## Matching a wanted formation energy across crystals that contain gallium

The task: find one of 16 crystals that contain gallium whose formation energy is −0.60 eV/atom, within 0.05 eV/atom. We calculate candidates one by one with PBEsol in VASP.

The table below shows the mean nearest-neighbour distance for each candidate, taken from earlier calculations.

| candidate | structure | mean nearest-neighbour distance (Å) |
|---|---|---|
| ScGa2 | P6/mmm | 2.6268 |
| VGa2 | P6_422 | 2.5620 |
| Al2Ga4Sb3P3 | Pm | 2.4307 |
| Sc3Al3Ga2P8 | Cmm2 | 2.4045 |
| SrGaGeH | P3m1 | 2.1099 |
| AlGaIn2Sb4 | I-4 | 2.6976 |
| AlGa3Ag4Te4Se4 | C2 | 2.5303 |
| AlGa7Sb8 | P-4m2 | 2.6489 |
| GaB3Sb3P | R3m | 2.1756 |
| GaAlSb2 | I-42d | 2.6549 |
| Al3GaTe2Se2 | C2 | 2.6355 |
| Ga4Sb3P | Pmm2 | 2.5052 |
| Ga3InN4 | Amm2 | 1.9679 |
| Ga2In6SbAs7 | Amm2 | 2.5596 |
| MgAlGaO4 | Cm | 1.9013 |
| Sc2GaN3 | I4/mmm | 2.1527 |

The choice follows a trend from earlier results for crystals that contain gallium: a larger mean nearest-neighbour distance mostly comes with a higher formation energy.

Ga2In6SbAs7 goes first. It gives −0.19 eV/atom. This is too high. So we pick a crystal with a smaller mean nearest-neighbour distance: Sc3Al3Ga2P8, with 2.4045 Å. It gives −0.60 eV/atom. This is within the tolerance of the target, and the search stops after two runs.